# Finding a crystal with a chosen net spin moment per atom among crystals of space group C2

This entry searches 10 crystals of space group C2 for a net spin moment per atom of 0.24 μB. A deviation of 0.02 μB is accepted. Each candidate is calculated in turn with PBE in the unnamed plane-wave code.

Earlier calculations provide the volume per atom for all candidates. The table gives them.

| candidate | volume per atom (Å³) |
|---|---|
| Co3RuN | 11.1 |
| CoNiCuRh | 12.2 |
| CsMnAs2Te7 | 40.8 |
| Ga4FeAgSe8 | 25.2 |
| V2MnCuO7 | 12.8 |
| KCrP2S7 | 25.2 |
| V2MnCdO7 | 13.6 |
| V2MnNiO7 | 12.2 |
| CsVAs2Te7 | 42.9 |
| Fe3RuN | 11.4 |

For crystals of space group C2, the volume per atom and the net spin moment per atom tend to move in opposite directions. A larger volume per atom usually means a smaller net spin moment per atom. The search uses this pattern.

The first candidate is CoNiCuRh. Its net spin moment per atom comes out as 0.82 μB.

The value is too high. The search moves to a larger volume per atom. For Ga4FeAgSe8, with 25.2 Å³, the result is 0.29 μB.

The target is lower. Hence CsMnAs2Te7 is tried, whose volume per atom is larger at 40.8 Å³. Its value is 0.25 μB.

With this result the search is complete after three runs. This crystal is the answer.